**Finding the thickness of a film with (11-20) faces that sets the minimum direct gap of Al2PN (P3m1)**

Target: a minimum direct gap of 1.94 eV for Al2PN (P3m1), within 0.02 eV. Setting: thickness of a film with (11-20) faces. Method: rSCAN in VASP 6.6.1. All geometries had been optimized with PBEsol before this work. Calculations are available only at 3.5, 5.2, 6.9 and 8.6 Å.

At 5.2 Å, the result is 1.99 eV. This exceeds the target. A single run gives no direction. At 6.9 Å, the result is 1.93 eV. The target is reached within the tolerance. In total, two runs were made.